For Cu7Ag (P-6m2), the pressure is varied until the mean nearest-neighbour distance comes to 2.341 Å within 0.003 Å, with each run calculated by EAM in LAMMPS. We can run the calculations at 0, 3, 6, 9 and 12 GPa, and at no other settings.

The first run, at 0 GPa, gives 2.389 Å.
Our value at this stage is too high, and pressure usually brings the atoms closer together. The next setting is therefore 3 GPa, with a result of 2.371 Å.
From the last two runs, a straight line puts the target at about 8.0 GPa. Closest to that is 9 GPa, with a result of 2.341 Å.
The search is complete after three runs, since the value meets the tolerance.